The aim is to find the share of Cl replaced by I at which NaCl (rock salt) has a lattice parameter c of 11.05 Å, to within 0.07 Å. I use SevenNet-0 in SevenNet. I can run calculations only at the following settings: 0, 33.3, 66.7, 83.3 and 100 %.

My first run is at 66.7 %. It gives 10.79 Å. That is too low, and one run does not show which way to go, so I try 33.3 %. It gives 10.36 Å. Fitting a straight line to the last two runs, I expect the target near 87 %. The run at 83.3 %, the nearest option, gives 11.04 Å. The value is close enough to 11.05 Å, so I end the search after three runs.